Goal: a mean nearest-neighbour distance of 2.6354 Å, with a tolerance of 0.0100 Å. Candidates: 11 crystals of the CdI2 type. Method: PBEsol in GPAW, one crystal per run.

Already at hand is the mean atomic mass of every candidate:

| candidate | mean atomic mass (u) |
|---|---|
| Cu2Rh | 76.7 |
| BaGe2 | 94.2 |
| WMo2 | 125.2 |
| MgSi2 | 26.8 |
| Ta2Ge | 144.8 |
| Al2Cu | 39.2 |
| RhTe2 | 119.4 |
| Al2Co | 37.6 |
| NiSi2 | 38.3 |
| PtRu2 | 132.4 |
| VCo2 | 56.3 |

The choice rests on earlier results for crystals of the CdI2 type. There, the mean nearest-neighbour distance is mostly larger where the mean atomic mass is higher.

1. A first run on NiSi2 returns a mean nearest-neighbour distance of 2.3483 Å.
2. Too low. A crystal with a higher mean atomic mass comes next: PtRu2, at 132.4 u. It gives 2.6085 Å.
3. Joining the last two results by a straight line points to a mean atomic mass of roughly 142.1 u. Ta2Ge lies nearest with 144.8 u and yields 2.6347 Å.

That matches 2.6354 Å within the tolerance, so this is the crystal.